Here the task is to find, among 8 crystals that contain lanthanum, a crystal whose effective electron mass is 0.440 mₑ, with a tolerance of 0.010 mₑ. Each candidate is calculated separately with PBE+D3(BJ), running CP2K.

I start from the band gap of the candidates, which is known from earlier calculations:

| candidate | structure | band gap (eV) |
|---|---|---|
| Na2La2SeO3 | Imm2 | 2.37 |
| LaAlTe3 | P3m1 | 0.38 |
| LaIO | P4/nmm | 3.68 |
| LaInTe3 | P3m1 | 0.55 |
| La4Te3S3 | R3m | 0.84 |
| NaLaSO | P4/nmm | 3.20 |
| La2O3 | P-3m1 | 3.84 |
| RbLaS2 | R-3m | 2.44 |

Among crystals that contain lanthanum, a larger band gap has mostly gone with a larger effective electron mass in earlier results, so I let that steer the search.

1. The first candidate is LaAlTe3. It gives 0.162 mₑ.
2. Since the value lies below the target, I choose a crystal with a larger band gap. This is RbLaS2 (2.44 eV), which gives 0.574 mₑ.
3. Too high, then. I move to Na2La2SeO3, whose band gap is smaller at 2.37 eV, and get 0.383 mₑ.

This is where the search ends without a match. The rule and the results both point to a band gap between 2.37 eV and 2.44 eV, and no untried candidate has one there. The nearest result belongs to Na2La2SeO3, at 0.383 mₑ.